Identifying a crystal with a prescribed formation energy among crystals that contain copper

The goal was to identify which of 12 crystals that contain copper has a formation energy of −2.39 eV/atom to within 0.05 eV/atom. For this purpose, the formation energy was calculated with PBE in VASP, one candidate after another. The known values of the mean atomic mass for the candidates are collected in the following table.

| candidate | mean atomic mass (u) |
|---|---|
| CuAg3Cl4 (R-3m) | 66.1 |
| ZnCdCu2O4 (P4/mmm) | 46.1 |
| Cu4AgAs3S4 (Pm) | 59.6 |
| Al2CuRu3 (P-3m1) | 70.1 |
| InCu7O4 (P2/m) | 52.0 |
| InCuSn2O6 (R3) | 51.2 |
| CuAuSn (I4/mmm) | 126.4 |
| Cr6CoCu (P-6m2) | 54.3 |
| Sc2InCuO4 (P-6m2) | 41.5 |
| Fe2Cu19Pd7 (P4mm) | 73.7 |
| Ni2CuTeO6 (R3) | 40.5 |
| Mg2CuAgAs2 (P-4m2) | 61.6 |

Earlier results for crystals that contain copper show that those with a higher mean atomic mass mostly also have a higher formation energy, and this trend guided the choice among the candidates.

1. The initial calculation, for InCu7O4, gives −0.43 eV/atom.
2. The value exceeds the target, and we therefore selected Sc2InCuO4, whose mean atomic mass of 41.5 u is lower. Its calculation gives −2.42 eV/atom.

Its value matches the target of −2.39 eV/atom within the tolerance, so this is the crystal that was sought.